### Search over biaxial strain in the (10-10) plane for a target minimum direct gap of GeI3 (R-3)

At which biaxial strain in the (10-10) plane does the minimum direct gap of GeI3 (R-3) reach 4.148 eV, within 0.020 eV? This is determined by calculations with evGW0@r2SCAN in VASP. Prior to these calculations, all structures had been relaxed with HSE06+D3. Calculations can be carried out at -3, -1.5, 0 and +3 % and at no other settings.

At 0 %, 4.340 eV is obtained. Above target. To learn the direction, -3 % is tried next: 4.135 eV. Result accepted: -3 % gives 4.135 eV, after two runs in all.